A search over crystals that contain sulfur for a chosen value of minimum direct gap

We have 13 crystals that contain sulfur and want one with a minimum direct gap of 4.1 eV, allowing 0.1 eV. Calculations with r2SCAN in GPAW are made for one candidate at a time. The formation energy of each candidate is known from earlier calculations and is listed below.

| candidate | formation energy (eV/atom) |
|---|---|
| Na2S (antifluorite) | -1.28 |
| Li6ZnS4 (P6_3mc) | -1.36 |
| Cd2SeS (P6_3mc) | -0.78 |
| PtSnSeS3 (Ima2) | -0.48 |
| K2CdSiS4 (I-42m) | -1.04 |
| Rb2CdSeSO6 (R-3m) | -1.52 |
| Zn6Te4SeS (C222) | -0.66 |
| GeAs2Te2S2 (Cm) | -0.01 |
| HfZnCu2S4 (I-4) | -0.97 |
| Ag3AsS3 (R3c) | -0.18 |
| Cd3SeS2 (R3) | -0.80 |
| Mg3Zn2Cd3S8 (C2/m) | -1.06 |
| Pb6SeS5 (C2/m) | -0.68 |

Among crystals that contain sulfur, a higher formation energy has mostly gone together with a smaller minimum direct gap in earlier results, and this guides our choice.

We begin with Cd3SeS2, for which the calculation gives 1.3 eV.

Since we are below the target, we choose a crystal with a lower formation energy. Rb2CdSeSO6, at -1.52 eV/atom, gives 4.1 eV.

This is the crystal we were looking for, and the search ends here after two runs.